# Finding a chosen minimum direct gap among films that contain scandium

Target: a minimum direct gap of 1.3 eV, within 0.1 eV, for one of 12 films that contain scandium. Calculations are done one at a time with PBEsol in Quantum ESPRESSO. Earlier calculations give the mean nearest-neighbour distance of each candidate:

```
candidate,crystal structure,film,mean nearest-neighbour distance (Å)
ScInN2(10-10),R-3m,3.7 Å,2.125
Sc2AlN3(100),Cmc2_1,16.0 Å,1.965
Sc2GeTe2Se2(100),Imm2,8.4 Å,2.656
ScAlCu2O4(010),C2/m,6.1 Å,1.837
Sc2GaN3(10-10),P-3m1,10.8 Å,2.047
ScAl5N6(010),C2/m,8.8 Å,1.957
Sc2O3(0001),R-3c,9.4 Å,2.017
Y2ScInN4(11-20),R3m,6.7 Å,2.157
ScAlN2(11-20),R-3m,9.1 Å,1.992
YScInN3(110),I4mm,4.7 Å,2.205
ScTaO4(001),C2/m,13.0 Å,1.930
Sc2AlGa3N6(10-10),P31m,4.9 Å,1.908
```

Choice of candidate uses a trend from earlier results: among films that contain scandium, those with a larger mean nearest-neighbour distance mostly have a smaller minimum direct gap. Beginning with Sc2O3(0001) gives 4.2 eV. The result is above target. Next comes Sc2GeTe2Se2(100), whose mean nearest-neighbour distance is larger at 2.656 Å, and it gives 0.6 eV. To bring the value up, YScInN3(110) is chosen (mean nearest-neighbour distance 2.205 Å, smaller). Result: 0.6 eV. The result is below target. Next comes Sc2GaN3(10-10), whose mean nearest-neighbour distance is smaller at 2.047 Å, and it gives 1.3 eV. This is the crystal that was looked for, so the search stops here.